## Which of the crystals of two elements meets a set density

The aim was to find which of 15 crystals of two elements had a density of 5.236 g/cm³, within 0.500 g/cm³. The density was calculated for one candidate at a time with r2SCAN in the unnamed plane-wave code.

The mean atomic mass of each candidate was already known and is listed below.

| candidate | mean atomic mass (u) |
|---|---|
| RuW (Fd-3m) | 142.5 |
| Mn2N (P-31m) | 41.3 |
| Au7Pd (Fm-3m) | 185.7 |
| TiCu3 (Cu3Au type) | 59.6 |
| AlRh (WC type) | 64.9 |
| Al5W (R-3c) | 53.1 |
| ZrF2 (I4/mmm) | 43.1 |
| Mn5C2 (C2/c) | 42.7 |
| Si5C (C2/m) | 25.4 |
| SiSn (NiAs type) | 73.4 |
| RhRu5 (Pmm2) | 101.4 |
| VMo7 (P4/mmm) | 90.3 |
| In2Cu (P4/mmm) | 97.7 |
| Pt3Rh (P4/mmm) | 172.0 |
| V5Ir (Cmmm) | 74.5 |

Earlier data on crystals of two elements linked a higher mean atomic mass with a higher density in most cases. This relation, limited to crystals of two elements, directed the search. For Au7Pd, the first candidate, the result was 17.955 g/cm³. The result lay above the target. The next candidate, Al5W, had a lower mean atomic mass (53.1 u) and gave 5.833 g/cm³. Linear estimate of the mean atomic mass at the target: about 46.6 u. Nearest remaining candidate: ZrF2 (43.1 u). Result: 5.636 g/cm³. This crystal met the target, so the search stopped here.